We want the strain along [100] under uniaxial stress at which Ba2LaNbO6 (C2/m) has a density of 6.354 g/cm³, with a tolerance of 0.005 g/cm³. Each run is a PBEsol calculation in the unnamed plane-wave code. The available settings are -2, -1, 0, +1 and +2 %. Values between them cannot be run.

The first run, at 0 %, gives 6.325 g/cm³. At this point the result is too low. It is known that stretching a crystal usually lowers its density. Applying this, the next setting is -1 %, and the run gives 6.351 g/cm³. This result is within the tolerance, and the search ends after two runs.